We search 12 films with (110) faces for an ionisation energy of 3.353 eV, allowing 0.200 eV either way. One candidate at a time, the ionisation energy is calculated with PBEsol in GPAW. From earlier calculations, we already know the band gap of each candidate. The table below lists these values.

| candidate | crystal structure | film | band gap (eV) |
|---|---|---|---|
| BaS(110) | rock salt | 11.4 Å | 1.5 |
| LuPO4(110) | I4_1/amd | 4.8 Å | 4.4 |
| CsF(110) | rock salt | 6.3 Å | 4.1 |
| MgO(110) | rock salt | 6.0 Å | 2.0 |
| TaAlO4(110) | I4_1md | 6.9 Å | 3.4 |
| Cs2SnCl6(110) | Fm-3m | 11.0 Å | 2.7 |
| CsLi2Cl3(110) | Cmcm | 21.9 Å | 5.3 |
| PbTe(110) | rock salt | 4.6 Å | 1.0 |
| BaSrBiCl(110) | P4/mmm | 13.2 Å | 0.3 |
| SiGe(110) | zinc blende | 3.9 Å, H-capped | 2.1 |
| SiTe2(110) | I-42d | 11.1 Å | 1.0 |
| MgWO4(110) | I4_1/amd | 4.8 Å | 3.6 |

For films with (110) faces, earlier results point to a simple trend: the band gap and the ionisation energy tend to rise together, so a larger band gap mostly means a higher ionisation energy. That trend guides our choice. We begin with LuPO4(110), which gives 7.519 eV. The result is above the target. We therefore move to a smaller band gap and try BaSrBiCl(110) (0.3 eV), which gives 3.290 eV. This is the crystal we were looking for.